Finding the thickness of a film with (100) faces that gives GaTlSe2 (I4/mcm) a target band gap

The task is to find the thickness of a film with (100) faces at which the band gap of GaTlSe2 (I4/mcm) reaches 0.562 eV, within 0.020 eV. Each run is a PBE calculation in GPAW. Before these calculations, all structures had been relaxed with LDA. Only the settings 3.9, 7.8, 11.7 and 15.6 Å are supported for runs.

The initial run is made at 15.6 Å and gives 0.491 eV. With the first run at an end of the range and its value too low, only one direction is left to explore. The workflow continues with 11.7 Å: 0.573 eV. The target of 0.562 eV is met within the tolerance after two runs.